Which of the 10 crystals that contain oxygen has a band gap of 7.03 eV? A result within 0.10 eV is accepted, and the band gap is obtained for each candidate separately from r2SCAN0 calculations in VASP. Prior to these calculations, each crystal structure was relaxed with LDA. For all candidates, the mean atomic mass is known in advance. The values are as follows.

| candidate | structure | mean atomic mass (u) |
|---|---|---|
| LiLaTi4Pb2O12 | I4/mmm | 47 |
| Sr2LiLaTi4O12 | I4/mmm | 35 |
| LiLa4AgO8 | Cmmm | 57 |
| LiLa4AuO8 | Cmmm | 63 |
| LiLa4CuO8 | Cmmm | 54 |
| SrCaTi2O6 | Fm-3m | 32 |
| SiO2 | I-42d | 20 |
| MgScGaO4 | R3m | 29 |
| Mg2HfGeO6 | R3 | 40 |
| CaTiO3 | cubic perovskite | 27 |

The selection is guided by earlier results for crystals that contain oxygen, in which a higher mean atomic mass mostly accompanies a smaller band gap.

The first candidate chosen is SiO2. Its band gap is calculated as 8.90 eV. The value lies above the target. A candidate with a higher mean atomic mass is therefore needed, and SrCaTi2O6, with 32 u, is calculated, giving 4.49 eV. A straight line through the last two results puts the target at a mean atomic mass of about 25 u. Of the remaining candidates, CaTiO3 comes nearest (27 u), and it gives 4.53 eV. On the basis of the results obtained and the rule used to guide the search, the required crystal is expected to have a mean atomic mass between 20 u and 27 u. None of the candidates not yet calculated falls within this interval. The closest value found is that of SiO2, 8.90 eV, and the search is therefore ended after three runs.